**Finding the pressure at which FeAsCl (Pmn2_1) reaches a target minimum optical phonon frequency**

Using VASP with PBEsol, we search for the pressure that gives FeAsCl (Pmn2_1) a minimum optical phonon frequency of 132.49 cm⁻¹, accepting any result within 1.00 cm⁻¹ of this value. Only the settings 0, 2.5, 5 and 7.5 GPa are admissible in the runs, which means that the search proceeds over these values alone.

We begin at 0 GPa, where the calculation yields 121.98 cm⁻¹.

With the first run placed at the outermost setting and its result below the target, every remaining candidate lies on one side. The next step is 2.5 GPa, and it gives 131.99 cm⁻¹.

With 131.99 cm⁻¹ at 2.5 GPa, the target of 132.49 cm⁻¹ is met, and the search ends after two runs.